We search for the strain along [001] under uniaxial stress that brings the volume per atom of YPt (Pnma) to 21.913 Å³, with a tolerance of 0.010 Å³. Each run uses PET-MAD-S 1.6 in UPET 0.3.1. The choice of settings is limited to -2.4, -1.2, 0, +1.2 and +2.4 %.

Starting at +2.4 % gives 22.184 Å³. So far the result is too high. We know that stretching a crystal usually gives it more volume. This points to 0 % as the next setting, which gives 22.043 Å³. The linear estimate from the last two runs is about -2.2 %. We use the closest setting, -2.4 %, and get 21.916 Å³. This meets the target of 21.913 Å³ within the tolerance, and the search stops.